We seek the biaxial strain in the (001) plane for which the density of KTaO3 (cubic perovskite) equals 6.579 g/cm³ within 0.020 g/cm³. The calculations are done with PBE using VASP. Runs were possible only at the settings -2, -1, 0, +1 and +2 %.

At -2 %, the calculation yields 7.035 g/cm³.

The result so far is too high. It is known that stretching a crystal usually lowers its density. The next run therefore uses 0 %. It gives 6.808 g/cm³.

Fitting a straight line to the last two runs points to about +2.0 %. We take +2 % as the nearest option. The result is 6.589 g/cm³.

The tolerance is met, and the search stops after three runs.